At what pressure does the mean nearest-neighbour distance of Rh (fcc) reach 2.6700 Å, to within 0.0020 Å? We answer this with calculations using PET-OMAD-S in UPET. Calculations are possible at 0, 3, 6 and 12 GPa, but not at any setting in between.

We start at 12 GPa, which gives 2.6370 Å.

The current value is too low, and pressure usually brings the atoms closer together. This points towards 3 GPa, where the result is 2.6606 Å.

From a straight line through the two most recent points, the target lies near -0.6 GPa. At 0 GPa, the nearest available setting, the result is 2.6713 Å.

That is within the tolerance, so the search finishes after three runs.